### Locating a target Young's modulus among crystals that contain tungsten

Which of the 11 crystals that contain tungsten reaches a Young's modulus of 140.3 GPa, within 20.0 GPa? To answer this, PET-OMAD-S calculations in UPET 0.3.1 are run for one candidate at a time.

Earlier calculations give the formation energy of each candidate, as listed below.

\begin{tabular}{lr}
\hline
candidate & formation energy (eV/atom) \\
\hline
W2MoSi4Ge2 (Fmm2) & -0.343 \\
Mg3W2 (Fmmm) & 0.447 \\
V3W (Fm-3m) & -0.051 \\
NbWC (Pmn2\_1) & -0.353 \\
RuWMo2 (Heusler) & 0.171 \\
Ta2WMoN4 (P3m1) & -0.903 \\
Ta3WN4 (P-3m1) & -1.046 \\
NbW2CN2 (P-6m2) & -0.698 \\
W3Si5Ge (Fmm2) & -0.362 \\
Ag3Ir3W4Mo2 (Pm) & 0.213 \\
Ti2Al5W (Pmm2) & -0.272 \\
\hline
\end{tabular}

Guiding the choice is a trend seen in earlier results for crystals that contain tungsten, where a higher formation energy mostly goes with a lower Young's modulus.

For Ta3WN4, the first candidate, the Young's modulus comes out as 537.3 GPa. The value lies above the target, so the search turns to a higher formation energy and takes RuWMo2, at 0.171 eV/atom. This gives 220.5 GPa. This is too high, so a crystal with a higher formation energy is next: Mg3W2, with 0.447 eV/atom. It gives 139.5 GPa. That value lies close enough to 140.3 GPa, and this crystal ends the search after three runs.